## Adjustment of pressure to reach a chosen lattice parameter c for Ti (hcp)

This section determines the pressure at which the lattice parameter c of Ti (hcp) reaches 4.454 Å, within 0.006 Å. The answer is obtained from LDA calculations in SIESTA 5.4.2. The available runs are restricted to the settings 0, 5, 10 and 15 GPa.

A first calculation at 0 GPa gives 4.543 Å. It is known that pressure usually shortens the lattice parameters. With the present value too high, the appropriate next setting is 5 GPa, and it gives 4.494 Å.

From the last two runs, a linear estimate puts the target at approximately 9.1 GPa. The next run is therefore at 10 GPa, the nearest setting available, and gives 4.452 Å. The value is within the tolerance of the target, so the search stops here, after three runs in total.

A record of all runs, in the sequence performed, is given in the table below.

```json
[
  {"pressure (GPa)": 0, "c (Å)": 4.543},
  {"pressure (GPa)": 5, "c (Å)": 4.494},
  {"pressure (GPa)": 10, "c (Å)": 4.452}
]
```